Which of these 12 crystals that contain tantalum has a shear modulus of 197.2 GPa, to within 5.0 GPa? We work through them one at a time with PET-OMAD-S in UPET.

For each candidate, the formation energy is known from earlier calculations and is given in the following table.

| candidate | structure | formation energy (eV/atom) |
|---|---|---|
| TaW2CN2 | Amm2 | -0.52 |
| TiTaMo2 | P4/mmm | -0.11 |
| TaAlRu2 | Heusler | -0.71 |
| TaNbRe2Si8 | P-1 | -0.49 |
| Ta3Al5 | Pmmm | -0.24 |
| HfTa3C4 | P4/mmm | -0.79 |
| TaNbC2 | P-3m1 | -0.35 |
| ScTaNb2Re2 | Imm2 | -0.08 |
| Ta2NbAl2W3 | C2 | -0.10 |
| Ta3Al2Si2C3 | R3m | -0.35 |
| TaNbW2 | F-43m | -0.05 |
| TaNbN2 | Pmm2 | -1.36 |

To pick candidates we lean on earlier results for crystals that contain tantalum: those with a higher formation energy mostly have a lower shear modulus.

The first candidate is TaNbC2. Its shear modulus comes out as 163.2 GPa. Below target, so we go to TaW2CN2, whose formation energy is lower at -0.52 eV/atom. Result: 188.9 GPa. Since we fell short, we look for a lower formation energy. TaAlRu2, at -0.71 eV/atom, gives 133.0 GPa. This goes against our rule of thumb: TaAlRu2 took us away from the target. So the formation energy is only a rough guide, and the search goes on. Since we fell short, we look for a lower formation energy. TaNbN2, at -1.36 eV/atom, gives 197.0 GPa. That meets the target of 197.2 GPa within the tolerance, and the search stops here.